Among 8 crystals that contain caesium, the aim was to find one with a band gap of 5.15 eV, within 0.10 eV. Each candidate was calculated separately with r2SCAN0 in VASP. The crystal structures used here had been relaxed beforehand with PBEsol. For all candidates, the mean atomic mass was already available, as shown in the table.

```
candidate,mean atomic mass (u)
Cs6CuAuO2 (P-6m2),109
CsCdF3 (cubic perovskite),60
Cs2CdHgBr6 (P-3m1),106
CsPbCl3 (Pnma),89
CsPbBrCl2 (Pmn2_1),98
CsPbBr3 (Pnma),116
Cs3RbBr4 (Pm-3m),100
CsRb3Br4 (Pm-3m),89
```

Among crystals that contain caesium, a higher mean atomic mass had mostly come with a smaller band gap in earlier results, so this trend was followed when picking candidates.

The search began with Cs2CdHgBr6. Its band gap came out as 4.00 eV. Since the result was below the target, I moved to a lower mean atomic mass and took CsPbCl3 (89 u). This gave 5.20 eV. This crystal was therefore the one sought, found after two runs.